Using VASP with r2SCAN, we searched for the strain along [001] under uniaxial stress that brought the density of GaAs (zinc blende) to 5.178 g/cm³, within a tolerance of 0.005 g/cm³. Only the settings 0, +1.5, +3 and +4.5 % were available for the calculations.

A first calculation was performed at 0 % and yielded 5.279 g/cm³. The next step followed from the fact that stretching a crystal usually lowers its density. Given that the value so far was too high, +3 % was evaluated and produced 5.212 g/cm³. A linear estimate based on the last two runs gave about +4.5 %, and the next calculation was made at the nearest setting, +4.5 %. It gave 5.177 g/cm³. The result was accordingly accepted as matching the target of 5.178 g/cm³, and the search was stopped.